For MgTe (NiAs type), we searched for the thickness of a film with (10-10) faces yielding a mean nearest-neighbour distance of 2.943 Å within 0.001 Å, with each run calculated at the PBE level in the unnamed code. Runs can be carried out only at 7.3, 11, 14.7 and 18.3 Å, with no intermediate settings.

We began at 14.7 Å, which yields 2.946 Å. As the value exceeds the target and one run alone gives no indication of direction, we tried 7.3 Å next and obtained 2.935 Å. Since the target falls between the values at 7.3 Å and 14.7 Å, we chose 11 Å, which lies in between, and obtained 2.943 Å. Since this is within the tolerance, the search is complete after three runs.